For BaTiO3 (Amm2), the strain along [010] under uniaxial stress required for a minimum direct gap of 2.77 eV within 0.02 eV is located by successive AM05 runs in ABINIT. Calculations are available only at the following settings: 0, +1, +2 and +3 %.

The first run, at +3 %, gives 2.95 eV. An extreme setting was tried first. Its result was too high, which leaves only the settings on one side of it. Of these, +1 % is run next and gives 2.76 eV. With this result inside the tolerance, the search concludes after two runs.